Target: a minimum direct gap of 2.67 eV, within 0.08 eV, among 11 crystals that contain sulfur. Candidates are calculated one at a time with HSE06+D3(BJ) in VASP 6.6.1. Before these calculations, all structures had been relaxed with PBEsol.

The table lists the mean atomic mass of each candidate, known beforehand.

| candidate | mean atomic mass (u) |
|---|---|
| Zn5PbS6 (P3m1) | 60.5 |
| GaInSeS (Pmn2_1) | 73.9 |
| RbAgS (P4/nmm) | 75.1 |
| CdS (rock salt) | 72.2 |
| BiSbTe2S (Cm) | 123.6 |
| Zn5SnS6 (P3m1) | 53.2 |
| MgZn3SeS3 (Cm) | 49.4 |
| ZnGeCS (Pmm2) | 45.5 |
| In2S3 (R-3c) | 65.2 |
| Cd2HgSeS2 (P3m1) | 94.8 |
| BeSO4 (I-4) | 17.5 |

Guide for the choice: in earlier results on crystals that contain sulfur, those with a higher mean atomic mass mostly had a smaller minimum direct gap.

1. The search begins with BeSO4, which gives 9.21 eV.
2. A candidate with a higher mean atomic mass should bring the value down. The next one is Cd2HgSeS2, whose mean atomic mass is 94.8 u, and it gives 1.17 eV.
3. The last two results, joined by a straight line, place the target near a mean atomic mass of 80.4 u. RbAgS, with 75.1 u, is closest of those left. Result: 1.77 eV.
4. By a linear estimate from the last two results, the target lies at about 45.5 u in mean atomic mass. Next is ZnGeCS (45.5 u): 1.80 eV.

Outcome: no match. Expected mean atomic mass: 17.5 u to 45.5 u, based on results to date and the rule guiding the search. Untried candidates in this interval: none. Closest: ZnGeCS, at 1.80 eV. Total: four runs.